Using MACE-MPA-0 in MACE, we calculate the formation energy of 11 crystals that contain cadmium one after another until one reaches −1.9721 eV/atom within 0.0700 eV/atom.

We collect the volume per atom of the candidates, taken from earlier calculations, in the following table.

| candidate | volume per atom (Å³) |
|---|---|
| Ba2CdGeO5 (Pmm2) | 17.576 |
| CdPtPb (half-Heusler) | 24.314 |
| NaLiCdSiO4 (Pmm2) | 11.243 |
| SrCd2As2 (P-3m1) | 26.468 |
| ZnCdGePbO6 (R3) | 12.324 |
| Cd5SeS4 (R3m) | 27.052 |
| MgZnCd2S4 (P222_1) | 23.788 |
| Cd2TeSe (Amm2) | 28.533 |
| Ca2CdO3 (P-3m1) | 13.904 |
| Cd2CuAuSi2 (F222) | 17.851 |
| CsNaCd8P6 (Pmmm) | 26.318 |

The choice follows a trend from earlier results for crystals that contain cadmium: those with a larger volume per atom mostly show a higher formation energy. We start with MgZnCd2S4, whose formation energy comes out at −0.8775 eV/atom. To bring the value down, we select Ca2CdO3, whose volume per atom of 13.904 Å³ is smaller, and obtain −2.4660 eV/atom. A linear estimate from the last two points suggests a volume per atom near 16.977 Å³. The closest remaining candidate is Ba2CdGeO5, at 17.576 Å³, giving −1.9774 eV/atom. With this result, the search finds the crystal that matches the target of −1.9721 eV/atom.